The target is a transverse strain of −0.399 % for Mn2FeIr (Heusler), with a tolerance of 0.040 %. We vary the strain along [001] under uniaxial stress and calculate each setting with SevenNet-l3i5 in SevenNet. For this question the available settings are -1, -0.5, +0.5 and +1 %. Intermediate values cannot be run.

At −1 %, the first calculation gives 0.371 %. The result so far is too high, and a crystal that is stretched in one direction usually shrinks across it. On that basis the search continues with −0.5 %, which returns 0.189 %.

Drawing a straight line through the last two results, we expect the target at about +1.12 %. The nearest setting we can use is +1 %, and it gives −0.401 %. That is close enough to the target of −0.399 %, and the search stops after three runs.